We want to find which of 14 films with (11-20) faces that contain arsenic has an electron affinity of 4.348 eV, within 0.060 eV. We calculate the electron affinity for one candidate at a time with r2SCAN in GPAW 26.7.0.

The following table shows the band gap of the candidates, which earlier calculations provide.

| candidate | crystal structure | film | band gap (eV) |
|---|---|---|---|
| AlGaSbAs(11-20) | P3m1 | 6.3 Å | 0.73 |
| AlGaInAs3(11-20) | P3m1 | 4.1 Å | 2.06 |
| Sr2Au2AsP(11-20) | P-6m2 | 4.4 Å | 0.92 |
| AlTlAsP(11-20) | P3m1 | 12.3 Å | 0.79 |
| GaAs(11-20) | wurtzite | 8.1 Å | 1.77 |
| In2SbAs(11-20) | P3m1 | 8.9 Å | 1.24 |
| Al3SbAs2(11-20) | P3m1 | 4.1 Å | 2.14 |
| PdAs2O6(11-20) | P-31m | 7.3 Å | 0.38 |
| AlIn2SbAs2(11-20) | P3m1 | 4.3 Å | 1.82 |
| Al2AsP(11-20) | R3m | 5.9 Å | 0.63 |
| Al3AsPN(11-20) | P3m1 | 7.3 Å | 1.74 |
| Ga2BAs3(11-20) | P3m1 | 7.7 Å | 1.03 |
| InAs(11-20) | wurtzite | 8.6 Å | 1.39 |
| GaAlAs2(11-20) | R3m | 8.0 Å | 1.43 |

Earlier results for films with (11-20) faces that contain arsenic show that those with a larger band gap mostly have a smaller electron affinity. I use this to guide the choice. We begin the search with AlTlAsP(11-20). Its electron affinity comes out as 4.220 eV. The value falls short of the target. We therefore try Al2AsP(11-20), which has a smaller band gap of 0.63 eV, and obtain 5.019 eV. A linear estimate from the last two results points to a band gap of about 0.76 eV. AlGaSbAs(11-20) comes closest among those left, with 0.73 eV, and gives 4.593 eV. For the target of 4.348 eV, the rule and the results so far narrow the band gap to the range between 0.73 eV and 0.79 eV. None of the remaining candidates lies in that range, so the search finds no crystal. AlTlAsP(11-20)'s value of 4.220 eV is the closest I obtain.